Finding the share of Sb replaced by As that gives Al5GaSb6 (Pm) a set formation energy

VASP 6.6.1 calculations with PBEsol guide the search. The target is a formation energy of -0.243 eV/atom for Al5GaSb6 (Pm), within 0.020 eV/atom. We vary the share of Sb replaced by As. The runs exist for 0, 16.7, 50, 83.3 and 100 %, and for no other settings.

We start at 0 %. The result is -0.110 eV/atom. The first run used a setting at one end of the range and gave a value that is too high. Only settings on one side remain. The next run therefore uses 50 %, which gives -0.229 eV/atom. This lies within the tolerance of the target, so the search ends.